**Searching crystals of space group P6_3/mmc that contain oxygen for a target minimum direct gap**

Among 9 crystals of space group P6_3/mmc that contain oxygen, we search for a minimum direct gap of 3.966 eV, with a tolerance of 0.090 eV. The minimum direct gap is calculated for one candidate after another, with HSEsol in VASP. Before these calculations, the structures had been relaxed with a different method, PBE. The mean atomic mass of each candidate is already known. It is listed below.

| candidate | mean atomic mass (u) |
|---|---|
| GaCuO2 | 41.32 |
| AgBiO2 | 87.21 |
| NaBiO2 | 65.99 |
| AlInO3 | 37.96 |
| LaAlO3 | 42.78 |
| ScInO3 | 41.55 |
| GaInO3 | 46.51 |
| InCuO2 | 52.59 |
| SiO2 | 20.03 |

For crystals of space group P6_3/mmc that contain oxygen, earlier results show that the mean atomic mass and the minimum direct gap mostly move in opposite ways. So a higher mean atomic mass points to a smaller minimum direct gap. I chose candidates with this in mind.

For ScInO3, the first candidate, we get 3.599 eV. The result is below the target. The next candidate should have a lower mean atomic mass. We choose AlInO3, at 37.96 u. It gives 4.000 eV. That matches the target of 3.966 eV within the tolerance. The search ends with this crystal.